### Selection among crystals of space group I-42m by effective hole mass

Among 13 crystals of space group I-42m we look for a crystal whose effective hole mass is 0.37 mₑ to within 0.04 mₑ. Each candidate is calculated separately with r2SCAN, using VASP.

The table below gives the minimum direct gap of every candidate, taken from earlier calculations.

```
candidate   minimum direct gap (eV)
NaLaPb2O6                      0.37
SrZrAl2O6                      3.24
SrHfAl2O6                      3.71
LuScIn2O6                      2.30
Li2CdGeTe4                     1.15
SrTiAl2O6                      1.93
MgZn3O4                        1.84
Mg2ScCuS4                      2.39
Cu2HgSiS4                      0.70
In4GeP2Te                      0.30
Na2SrPbS4                      2.06
KLaHf2O6                       4.62
Cd4Te3Se                       1.06
```

The choice is guided by a trend seen in earlier results for crystals of space group I-42m: where the minimum direct gap is larger, the effective hole mass is mostly larger.

1. First, LuScIn2O6 is calculated, with an effective hole mass of 0.79 mₑ.
2. The value is too high. Moving to a smaller minimum direct gap, we calculate Li2CdGeTe4, whose minimum direct gap is 1.15 eV, and obtain 0.37 mₑ.

The search ends here after two runs: this crystal meets the target.